Which of 13 crystals that contain aluminium has a minimum direct gap of 5.7 eV, within 0.2 eV? The minimum direct gap is calculated with PBEsol in VASP 6.6.1, one candidate at a time.

The table below lists the volume per atom for each candidate, taken from earlier calculations.

```
candidate    structure  volume per atom (Å³)
Lu2ScAlO6         I4/m                10.864
CaZrAl2O6       P4/mmm                 9.720
Al2InSbP2         Imm2                24.487
Al2InBiP2           Cm                25.269
Al6AsP5             Pm                20.858
Al2SiO5           C2/c                 8.505
Al4As2PN            Cm                18.508
Al4Sb3P             Cm                26.860
MgHfAl2O6         Imm2                 9.474
AlBAsN             R3m                12.383
RbAlC2O6           R-3                12.152
AlGaIn2Sb4         I-4                31.618
Al3Ga2In3N8         Pm                12.434
```

Within crystals that contain aluminium, earlier data show that crystals with a larger volume per atom mostly have a smaller minimum direct gap. This is used to direct the search.

For the first candidate, Al6AsP5, the minimum direct gap is found to be 1.3 eV.

The result falls short of the target, so the search turns to a smaller volume per atom. With Al2SiO5, whose volume per atom is 8.505 Å³, the value is 5.8 eV.

The target is met by Al2SiO5, with a value of 5.8 eV.